## Search over pressure for a set density of TiPbSO2 (P4/mmm)

The question is which pressure brings the density of TiPbSO2 (P4/mmm) to 7.2 g/cm³, within 0.1 g/cm³. Calculations with PET-OMat-S in UPET 0.3.1 answer it. The set of possible settings is limited to 0, 2.5, 5 and 7.5 GPa.

At 0 GPa, the first result is 6.7 g/cm³. So far the result is too low. Since pressure raises the density, the next setting is 2.5 GPa. It gave 6.9 g/cm³. The result moved toward the target but did not reach it. A further step, to 7.5 GPa, gives 7.2 g/cm³. This matches the target within the tolerance. The search ends here.